Determination of the biaxial strain in the (001) plane giving a set density for AlGa5P6 (C222)

Question: at which biaxial strain in the (001) plane does the density of AlGa5P6 (C222) reach 3.92 g/cm³, within 0.01 g/cm³? Answered by calculations with PBEsol+D3(BJ) in GPAW 26.7.0. Runs can be made only at -2.4, -1.2, 0, +1.2 and +2.4 %.

The first run is at 0 % and gives 3.86 g/cm³. Result so far: too low. Known relation: stretching a crystal usually lowers its density. Next setting accordingly: -1.2 %. Value: 3.91 g/cm³. The result lies within the tolerance around the target 3.92 g/cm³. The search stops after two runs.